The search is among 14 crystals of space group R-3m that contain oxygen. The target is a shear modulus of 23 GPa, within 3 GPa. Calculations are made singly, with SevenNet-0 in SevenNet.

The volume per atom of each candidate is known from earlier calculations. The values are listed below.

```
candidate,volume per atom (Å³)
LaAgO2,19.81
Zn2Al3InO8,10.63
Rb2Al2SO3,20.44
Mg2GaIn3O8,12.71
ZnCdO2,11.90
Mg2Al3GaO8,9.99
TlAgO2,17.10
Sr2Pt3O8,14.68
Cs2Ga2SO3,22.65
ScZn2Al3O8,10.34
AlAgO2,11.41
NdSiO,19.04
Cs2Sc2SO3,27.61
Na2Sn2O3,18.57
```

Earlier results are available for crystals of space group R-3m that contain oxygen. They show that those with a larger volume per atom mostly have a lower shear modulus, and the candidates are chosen accordingly.

For ScZn2Al3O8, taken first, a shear modulus of 81 GPa is found. This is too high. So a crystal with a larger volume per atom is taken next: Cs2Ga2SO3, with 22.65 Å³. It gives 22 GPa. The crystal sought has therefore been found.